I wanted to find the share of Te replaced by Se at which GeTe (R3m) has a Poisson's ratio of 0.2178, give or take 0.0030, and used LDA in CP2K to get there. I can only run the calculations at 0, 25, 50, 75 and 100 %, so the answer has to come from one of those settings.

I started at 25 % and got 0.2114. That falls short of the target. With only one run the direction is unknown, so I checked 0 %, which gives 0.1886. That moves the value the wrong way, so I went to 50 % instead. The result is 0.2272. So the search ends without a match. The neighbours 25 % and 50 % straddle 0.2178, and neither is close enough. I would report 25 %, which gave 0.2114, and note that a linear estimate places the target near 35 %.

I've put every run from above into the table below, in chronological order.

```
share replaced (%)  Poisson's ratio
25                           0.2114
0                            0.1886
50                           0.2272
```